Using PBE in VASP, we search for the biaxial strain in the (001) plane at which the density of VMn2BiO7 (Cm) comes to 5.94 g/cm³, allowing a deviation of 0.01 g/cm³. Our calculations admit no settings other than -2, -1, 0, +1 and +2 %.

The search opens with a run at 0 %. It yields 5.78 g/cm³. So far the value is too low. Given that stretching a crystal usually lowers its density, the search turns to -1 %, where the calculation yields 5.86 g/cm³. Drawing a straight line through the last two results, we expect the target at about -2.0 %. The nearest setting we can use is -2 %, which yields 5.93 g/cm³. The result is close enough to the target of 5.94 g/cm³, so no further run is needed.